The question is which of 11 crystals that contain zinc has a band gap of 3.312 eV, within 0.100 eV. The band gap is calculated with PBE0@PBE in GPAW, one candidate at a time. Structure relaxation was done earlier, with PBE. The candidates and their known mean atomic masses are as follows.

| candidate | mean atomic mass (u) |
|---|---|
| ZnCd3Te2Se2 (Cmm2) | 102 |
| ZnCdTe2 (R3m) | 108 |
| ZnGeO2 (R-3m) | 43 |
| MgZn2CdO4 (P-42m) | 41 |
| Zn2BeSeS2 (P3m1) | 47 |
| ZnCd2SeS2 (P3m1) | 72 |
| ZnCO3 (R-3c) | 25 |
| Zn2CdS3 (I-4m2) | 57 |
| BaZn3Pb2O6 (C2) | 70 |
| MgZnO2 (Pmc2_1) | 30 |
| Mg2ZnO3 (Immm) | 27 |

The choice of candidates rests on earlier results for crystals that contain zinc: those with a higher mean atomic mass mostly have a smaller band gap.

For ZnCd3Te2Se2, the first candidate, the result is 1.919 eV. Too low. I moved to a lower mean atomic mass with ZnCd2SeS2 (72 u), which gives 2.212 eV. That is too low, so the next candidate has a lower mean atomic mass: Zn2CdS3, at 57 u. It gives 3.282 eV. This crystal is the one being sought, so the search ends after three runs.